For AlGa3P4 (P-43m), the share of P replaced by As is sought at which its density comes to 4.4 g/cm³, within 0.1 g/cm³, by means of PBE calculations performed with CP2K 2026.2. Calculations are available only at 0, 25, 75 and 100 %, so the answer can be given only in terms of these settings.

The first run, at 100 %, gives 4.7 g/cm³. With the first run at one end of the range producing a value that was too high, only settings lying on one side were left to examine. Of these, 25 % came next, and the result was 3.9 g/cm³. A linear estimate from the two latest runs gives about 72 % for the target, and the nearest available setting, 75 %, produces 4.4 g/cm³. Since this agrees with the target of 4.4 g/cm³ within the tolerance, no further runs are needed.